Target: a density of 7.802 g/cm³ for PbTe (rock salt), give or take 0.010 g/cm³. The setting to find is the biaxial strain in the (001) plane. Calculations are done with PBE in Quantum ESPRESSO 7.5. The available settings are -1, -0.5, 0, +0.5 and +1 %. There are no runs at any other setting.

The first run is at 0 % and gives 7.870 g/cm³. We know that stretching a crystal usually lowers its density. With the current value too high, that points to +0.5 %, and the run there gives 7.796 g/cm³. That meets the target of 7.802 g/cm³ within the tolerance, which ends the search.